## The pressure at which Ce4Cu2AuPd (Pmmm) attains a chosen change in volume per atom

The aim here is to find the pressure at which Ce4Cu2AuPd (Pmmm) has a change in volume per atom of −3.1 % to within 0.2 %. We address this with MACE-MPA-0 in MACE. Runs are available at 1, 2, 3 and 4 GPa and at no other settings.

Our first calculation was done at 3 GPa. It yields −4.5 %.

This is too low, and a single run does not tell us which way to go, so we made a second run at 4 GPa. It gives −5.8 %.

From a straight line through the last pair of results, the target should be reached near 1.9 GPa. The nearest setting available to us is 2 GPa, and it yields −3.2 %.

The result falls within the tolerance, so this setting is the one we keep.